Candidates from a set of 12 crystals that contain phosphorus are calculated one at a time with r2SCAN+D3(BJ) in VASP, until one shows an effective electron mass of 2.73 mₑ within 0.03 mₑ. Earlier calculations report the band gap of all candidates, and the table below summarises these values.

| candidate | band gap (eV) |
|---|---|
| P2O3 (Fd-3m) | 4.6 |
| Sr2AuP (Heusler) | 0.8 |
| AlGePS (P3m1) | 1.1 |
| CuSbP2Se6 (C2) | 1.1 |
| AgSbP2Se6 (C2) | 1.3 |
| Mg2PCl (R3m) | 0.6 |
| P8TeSe11 (P1) | 1.8 |
| Bi4P2Se3 (P-3m1) | 0.5 |
| Ge2SnPb3P6 (P31m) | 0.6 |
| B4PN3 (R-3m) | 2.9 |
| P2Se3 (P2_1/c) | 2.0 |
| AlGa2BP4 (Pmm2) | 1.2 |

For crystals that contain phosphorus, earlier results link a larger band gap to a larger effective electron mass in most cases, which directs the search.

Starting with AlGePS, we find an effective electron mass of 0.49 mₑ. The value falls short of the target, and we choose P2O3, whose band gap is larger at 4.6 eV. It gives 2.72 mₑ. With this result, the search finds the crystal that matches the target of 2.73 mₑ.